Here we search for one setting. What strain along [111] under uniaxial stress brings the mean nearest-neighbour distance of LaOs4As12 (Im-3) to 2.518 Å? We accept any result within 0.001 Å. The runs use UPET 0.3.1 with PET-OMat-S. The answer must come from the settings we can actually run. Those are -2.4, -1.6, -0.8 and 0 %, and only those.

We start at 0 %. The result is 2.524 Å. So far the value is too high. Since stretching a crystal usually moves its atoms apart, the search moves to −0.8 %. That run gives 2.519 Å. This is within the tolerance, and the search ends. In total we made two runs.